## Finding the pressure that gives NaCl (rock salt) the wanted mean nearest-neighbour distance

Task: find the pressure at which the mean nearest-neighbour distance of NaCl (rock salt) reaches 2.7003 Å, within 0.0040 Å. We answer this with r2SCAN calculations in VASP. Only the settings 0, 1, 2, 3 and 4 GPa can be used for the runs.

At 4 GPa, the first run gives 2.6921 Å. With 3 GPa we get 2.7123 Å. We chose this setting because the last value was too low and pressure usually brings the atoms closer together. The search ends without a match. The results for 3 GPa and 4 GPa enclose 2.7003 Å, but both miss the tolerance. We report 4 GPa, which gives 2.6921 Å. A straight line between the two points gives roughly 3.6 GPa.